Task: among 11 crystals that contain molybdenum, find one with a mean nearest-neighbour distance of 2.538 Å, within 0.010 Å. Method: MACE-MPA-0+D3(BJ). Program: MACE. One candidate per run. The candidates, with their known mean atomic mass:

```
candidate,structure,mean atomic mass (u)
W4MoS10,Cm,76.8
W3MoTe4Se4,Cm,122.8
W3MoTe8,Pmm2,139.0
Mo2TeS3,P-3m1,69.3
NaMo3Se3,P6_3/m,78.3
W3MoS8,Pmm2,75.3
W3MoSe8,Pmm2,106.6
MoSnS4,P-6m2,57.1
MoS2,R3m,53.4
W2MoSeS5,Cm,78.1
WMoSe4,Cm,99.3
```

For crystals that contain molybdenum, earlier results link mean atomic mass and mean nearest-neighbour distance. A higher mean atomic mass mostly comes with a larger mean nearest-neighbour distance. The choice below follows this. Start with W3MoS8. The run gives 2.406 Å. Too low. So the next candidate has a higher mean atomic mass. This is W3MoSe8, at 106.6 u. Result: 2.533 Å. The result is within the tolerance. This crystal is the answer. The search took two runs.